Finding the biaxial strain in the (100) plane at which ZnH2SO5 (P-1) reaches a target band gap

At which biaxial strain in the (100) plane does the band gap of ZnH2SO5 (P-1) reach 4.84 eV, within 0.01 eV? We answer this with PBEsol+D3(BJ) calculations in SIESTA. We can only run the calculation at -3.6, -2.4, -1.2 and 0 %. No other settings are available.

The first setting is 0 %. It gives 4.66 eV.

The first setting lies at the end of the range. Its value is too low. So the search continues on the one side that is left, with −1.2 %. This gives 4.75 eV.

We draw a straight line through the last two results. It meets the target near −2.4 %. We run at −2.4 %, the closest setting, and get 4.83 eV.

It is within the tolerance. So three runs were enough to reach the target.